The question is at which biaxial strain in the (0001) plane the density of NbN (WC type) comes to 8.22 g/cm³, within 0.02 g/cm³. It was answered by calculations with LDA using SIESTA. Runs are restricted to the settings 0, +0.75, +1.5 and +2.25 %.

A first run was made at 0 % and gave 8.42 g/cm³. The result up to this point was too high. This, together with the fact that stretching a crystal usually lowers its density, led to +1.5 % being calculated next, and 8.21 g/cm³ was obtained. As this falls within the tolerance, no further settings were examined. Between the runs, exactly 8.22 g/cm³ is reached by interpolation at about +1.429 %.